This entry searches 9 films with (11-20) faces for an electron affinity of 4.095 eV, allowing a deviation of 0.070 eV. Each candidate is calculated separately with HSE03 in VASP 6.6.1. These calculations start from structures that had been relaxed with PBE. Earlier calculations provide the band gap for every candidate. These values are given in the following table.

| candidate | crystal structure | film | band gap (eV) |
|---|---|---|---|
| Cd2TeS(11-20) | – | 8 Å, Te at the surface | 2.5 |
| MgSnN2(11-20) | P3m1 | 5.2 Å | 0.9 |
| AlIn2Sb2As(11-20) | P3m1 | 9.0 Å | 1.3 |
| Si3Sn(11-20) | P3m1 | 4.1 Å, H-capped | 3.2 |
| BeSe(11-20) | wurtzite | 3.7 Å | 4.6 |
| SnPbSe2(11-20) | R-3m | 4.3 Å | 1.7 |
| Sc2CS(11-20) | P3m1 | 5.7 Å | 1.5 |
| LiCuHBr(11-20) | R3m | 7.5 Å | 3.7 |
| B2SbP(11-20) | P3m1 | 6.9 Å | 1.0 |

The choice follows a trend seen in earlier results for films with (11-20) faces, in which a larger band gap mostly goes with a smaller electron affinity.

For SnPbSe2(11-20), the first candidate, the calculation yields 3.333 eV. The value lies below the target. The search therefore turns to B2SbP(11-20), whose band gap of 1.0 eV is smaller, and obtains 4.080 eV. This value agrees with the target of 4.095 eV within the tolerance, so this crystal is the one sought.